I wanted to find the share of Al replaced by In at which Al6SbAs3P2 (Cm) has a shear modulus of 30.2 GPa, give or take 0.5 GPa, and used PET-MAD-S 1.6 in UPET 0.3.1 to get there. The only settings I can do runs at are 16.7, 66.7, 83.3 and 100 %.

I started at 83.3 % and got 27.9 GPa. That falls short of the target. With only one run the direction is unknown, so I checked 16.7 %, which gives 36.4 GPa.

The straight line through the last two results hits the target around 65 %. The closest setting is 66.7 %, and that gives 30.1 GPa. That is within the tolerance, so I stopped there.